Search among germanium-doped crystals for a given substitution energy

Candidates are 11 germanium-doped crystals. Want substitution energy at 0.9 eV, within 0.2 eV. PBEsol in VASP 6.6.1, one at a time. Each candidate already has a calculated distance to the site's neighbours. The values are below.

```
candidate,crystal structure,defect,mean distance to neighbours (Å)
TaAl5CuMo,P4/mmm,"Ge-doped, cell of 32 atoms",2.788
InCo3BiS2,R-3m,"Ge-doped, cell of 28 atoms",2.611
Al3Ga3In2N8,Pm,"Ge-doped, cell of 32 atoms",1.927
Ga5InAs4P2,P3m1,"Ge-doped, cell of 36 atoms",2.501
Bi2SbSe3,P-3m1,"Ge-doped, cell of 24 atoms",2.881
Nb6As5P,C2,"Ge-doped, cell of 36 atoms",2.625
CoSi,P2_13,"Ge-doped, cell of 32 atoms",2.550
Ag2CO3,P2_1/m,"Ge-doped, cell of 36 atoms",1.734
TiTa2C3,P-3m1,"Ge-doped, cell of 24 atoms",2.429
CaLaAlO4,I4mm,"Ge-doped, cell of 35 atoms",1.861
Cu2AgSn,P-6m2,"Ge-doped, cell of 32 atoms",2.484
```

Earlier results on germanium-doped crystals: as the distance to the site's neighbours rises, the substitution energy mostly falls. A larger distance to the site's neighbours usually means a lower substitution energy. This guides which candidate to try.

1. Run 1 is Ge-doped TaAl5CuMo. Its substitution energy comes out at -0.1 eV.
2. Under target, so smaller distance to the site's neighbours next. Candidate Ge-doped InCo3BiS2, distance to the site's neighbours 2.611 Å. Result: -0.5 eV.
3. Wrong direction with Ge-doped InCo3BiS2, despite its distance to the site's neighbours. Keep searching. Under target, so smaller distance to the site's neighbours next. Candidate Ge-doped TiTa2C3, distance to the site's neighbours 2.429 Å. Result: 4.2 eV.
4. From the last two results, a straight line points to a distance to the site's neighbours of about 2.557 Å. Ran Ge-doped CoSi (2.550 Å): 1.0 eV.

This is the crystal we were looking for. The search ends.